The aim here is to find the strain along [0001] under uniaxial stress at which the band gap of Si6SnC7 (R3m) reaches 0.486 eV, within 0.006 eV. Calculations with PBE in SIESTA provide the answer. The structures themselves were not optimized in this step but had already been relaxed with PBEsol. Because runs can only be performed at -2.4, -1.2, 0, +1.2 and +2.4 %, the question comes down to choosing among these settings.

To begin with, a run at 0 % gives 0.465 eV. Too low, then. With just one result there is no telling which way to turn, so the search tries +1.2 % next and obtains 0.427 eV. Fitting a straight line to the last two points puts the target near −0.7 %. At −1.2 %, the nearest setting available, the result is 0.490 eV. With that, the target of 0.486 eV is met within the tolerance, and three runs turned out to be enough.